# Solution: the share of P replaced by Sb needed for a given lattice parameter c of BP (wurtzite)

Problem: find the share of P replaced by Sb for which the lattice parameter c of BP (wurtzite) is 6.0698 Å, within 0.0400 Å. Method: calculations with PBEsol, carried out in the unnamed code. Keep in mind that the crystal can be computed at 0, 16.7, 66.7, 83.3 and 100 % only.

We start at 16.7 %. The result is 5.4035 Å. The value lies below the target, but from one run we cannot tell which way to move. A run at 83.3 % gives 5.9304 Å. The result improved without reaching the target. Continuing in the same direction to 100 % yields 6.0676 Å. No more runs are needed, since this result is within the tolerance of the target.